### A wanted density among crystals that contain carbon: search notes

Question: which of the 16 crystals that contain carbon has a density of 10.6 g/cm³, within 0.3 g/cm³? I calculate the density with r2SCAN in GPAW, one candidate at a time.

For all candidates the mean atomic mass is known beforehand, as listed here:

```
candidate	mean atomic mass (u)
Si2Ge3Pb2C (Pmm2)	87.6
HfMoCN (R3m)	75.1
AlBC (P-6m2)	16.6
Si3C (R3m)	24.1
TaC (zinc blende)	96.5
AlNi3C (Pm-3m)	43.0
GeSnC (P3m1)	67.8
Si3SnC2 (Cm)	37.8
GeSn4C (P3m1)	93.2
ZrNbWC3 (P3m1)	67.3
V2AlC (P6_3/mmc)	35.2
MnZnC2O6 (R-3)	24.0
Nb3W3C5 (Cm)	80.9
W2C (CdI2 type)	126.6
ZrWC2 (Pmm2)	74.8
Ta2Nb4C3 (P-3m1)	85.5
```

Earlier results for crystals that contain carbon show that those with a higher mean atomic mass mostly have a higher density. I use this to choose the next candidate.

First candidate: ZrNbWC3. Its density comes out as 9.8 g/cm³. That is below the target. I move to a higher mean atomic mass and take ZrWC2 (74.8 u), which gives 10.5 g/cm³. This crystal meets the target of 10.6 g/cm³, and the search is over.